# Finding the pressure that gives In4As3P (R3m) a target lattice parameter a

At which pressure does In4As3P (R3m) attain a lattice parameter a of 4.228 Å, within 0.005 Å? PBE+D3 calculations in CP2K address this. The accessible settings are limited to 0, 1, 2 and 4 GPa.

We start at 0 GPa and obtain 4.316 Å. Physical reasoning sets the next step: pressure usually shortens the lattice parameters. As the value is too high, the search continues at 1 GPa and obtains 4.290 Å.

A straight line through the last two runs reaches the target near 3.4 GPa. The nearest available setting, 4 GPa, gives 4.225 Å. Since this matches the target of 4.228 Å within the tolerance, no further runs are needed.